Which of 11 crystals of space group P4/mmm has an elastic constant C44 of 104.35 GPa, within 2.00 GPa? Candidates are calculated one after another with EAM in LAMMPS.

From earlier calculations, the mean nearest-neighbour distance of every candidate is already known:

| candidate | mean nearest-neighbour distance (Å) |
|---|---|
| TiAlCu2 | 2.69 |
| FeAgPd6 | 2.70 |
| NiPt | 2.59 |
| FeNiPt2 | 2.60 |
| Fe6PdPt | 2.57 |
| TiAg2Au | 2.83 |
| Fe6CoPt5 | 2.57 |
| CoNi6Pd | 2.50 |
| Ta4WMo5 | 2.77 |
| Au6PdPt | 2.84 |
| CoNi6Pt | 2.49 |

Within crystals of space group P4/mmm, earlier results link a larger mean nearest-neighbour distance to a lower elastic constant C44 in most cases, which guides the choice of candidates. TiAlCu2 comes first. Its elastic constant C44 is 63.57 GPa. Since the result falls short of the target, CoNi6Pt follows, its mean nearest-neighbour distance being smaller at 2.49 Å. The result is 112.35 GPa. The last two points, taken on a straight line, suggest a mean nearest-neighbour distance of about 2.52 Å. The best remaining match is CoNi6Pd, with 2.50 Å, and its result is 102.59 GPa. Here the crystal that was looked for is found, and no further candidates are needed.